At which biaxial strain in the (0001) plane does the minimum direct gap of Y2ScInN4 (R3m) reach 1.536 eV, within 0.020 eV? PBE calculations in Quantum ESPRESSO answer this. Calculations are available only at the following settings: -3.6, -2.4, -1.2 and 0 %.

The run at -2.4 % comes first and gives 1.321 eV.

This is too low, and one run does not show which way to go. A second run at 0 % gives 1.530 eV.

The target of 1.536 eV is thus met within the tolerance, and the search stops here.